### Identifying a crystal with a specified effective electron mass among crystals of space group I-4 that contain oxygen

The question is which of 12 crystals of space group I-4 that contain oxygen has an effective electron mass within 0.1 mₑ of 0.5 mₑ. PBE calculations in GPAW are done for one candidate at a time. Structural relaxation had been carried out beforehand with PBEsol. From earlier calculations, the band gap of each candidate is known. The values are given in the following table.

| candidate | band gap (eV) |
|---|---|
| Zr2HfTiO8 | 3.4 |
| ZrHfTiGeO8 | 3.2 |
| ZrHf2TiO8 | 3.5 |
| SiPbO4 | 1.9 |
| MgCd4O5 | 0.3 |
| LiLaTe2O8 | 2.2 |
| ScHf2TaO8 | 3.8 |
| ZrHfSi2O8 | 4.4 |
| BaSrTiSnO6 | 3.1 |
| Zn4SiGeO8 | 2.4 |
| BaW2PbO8 | 3.6 |
| HfGe2SnO8 | 2.5 |

Earlier results for crystals of space group I-4 that contain oxygen show that those with a larger band gap mostly have a larger effective electron mass. This was used to guide the choice.

For the first candidate, Zn4SiGeO8, the result is 0.3 mₑ.

The value is under the target. Next is HfGe2SnO8, whose band gap is larger, at 2.5 eV. The result is 0.3 mₑ.

Too low a value calls for a larger band gap. The next candidate, BaSrTiSnO6 with 3.1 eV, gives 0.6 mₑ.

The result matches the target of 0.5 mₑ, so this is the crystal sought. The search took three runs.